Target: a mean nearest-neighbour distance of 2.8933 Å for Mg (hcp), within 0.0100 Å. Parameter: share of Mg replaced by Al. Method: MEAM in LAMMPS. Settings other than 0, 25, 50, 75 and 100 % cannot be run.

A first calculation at 50 % yields 2.9235 Å. As the value is too high and one run gives no direction, a second calculation is performed at 25 %, with the result 3.0589 Å. The result moved away from the target. A run on the opposite side, at 75 %, yields 2.8651 Å. Settings 50 % and 75 % are adjacent among those available, and the target of 2.8933 Å lies between their results. Neither result is within the tolerance. The closest is that of 75 %, at 2.8651 Å. Linear interpolation between the two results reaches 2.8933 Å at about 63 %.